# Screening of crystals of four elements for a target effective electron mass

Calculations with PBEsol in VASP were performed for one candidate at a time, to identify which of 10 crystals of four elements has an effective electron mass of 0.224 mₑ within 0.010 mₑ. Earlier calculations give the following values of the minimum direct gap for the candidates.

| candidate | structure | minimum direct gap (eV) |
|---|---|---|
| KLiMgTe2 | I-4m2 | 2.308 |
| Sr2GaSbO6 | Fm-3m | 1.025 |
| Al4GaAs2P3 | R3m | 1.616 |
| Li2HfTeO6 | R3 | 3.539 |
| GaInHgTe4 | I-4 | 0.592 |
| ZnCd2Te2Se | P3m1 | 0.343 |
| Mg2ZnHgSe4 | Cm | 0.926 |
| GaAuSnS4 | I-4 | 0.804 |
| MgCu2SiSe4 | Pmn2_1 | 0.873 |
| SiGeSn2O8 | Immm | 1.417 |

Earlier results for crystals of four elements show that those with a larger minimum direct gap mostly have a larger effective electron mass. This trend guided the choice of candidates.

Starting with Sr2GaSbO6, the effective electron mass comes out as 0.194 mₑ. Too low. Moving to a larger minimum direct gap, the next candidate is SiGeSn2O8 (1.417 eV), which yields 0.226 mₑ. This crystal meets the criterion, and the search stops here.